## Screening crystals of three elements for a target minimum optical phonon frequency

Calculations with PET-OMat-S in UPET 0.3.1 were made one candidate at a time to find which of 13 crystals of three elements had a minimum optical phonon frequency of 94.35 cm⁻¹, with a tolerance of 4.00 cm⁻¹. Earlier calculations had already given the bulk modulus for every candidate. These values are collected below.

| candidate | bulk modulus (GPa) |
|---|---|
| Ge4SnC (P3m1) | 59.30 |
| Ga5InP6 (P3m1) | 71.89 |
| Mg2CrB6 (P6/mmm) | 173.51 |
| LaZnCu (Imm2) | 53.83 |
| Nb2GaRh (Pmmm) | 173.26 |
| HfVO4 (Pmn2_1) | 150.17 |
| Ga5Sb4As (R3m) | 46.31 |
| MnFe2Pd3 (P2/m) | 132.98 |
| Cd2SeS (P3m1) | 48.61 |
| TiTa3O8 (P2/m) | 220.75 |
| CrMoN2 (Pmm2) | 351.47 |
| Mg5TeS4 (I-4m2) | 48.70 |
| Al2GaAs3 (Imm2) | 64.20 |

Previous results had indicated that, among crystals of three elements, a higher bulk modulus usually meant a higher minimum optical phonon frequency, and candidates were chosen with this in view.

A first calculation, for Ga5InP6, gave a minimum optical phonon frequency of 43.04 cm⁻¹. Since the result was too low, the search moved to Nb2GaRh, a crystal with a higher bulk modulus of 173.26 GPa. Its value was 94.53 cm⁻¹. This met the target: Nb2GaRh gave 94.53 cm⁻¹, and no further candidates were needed.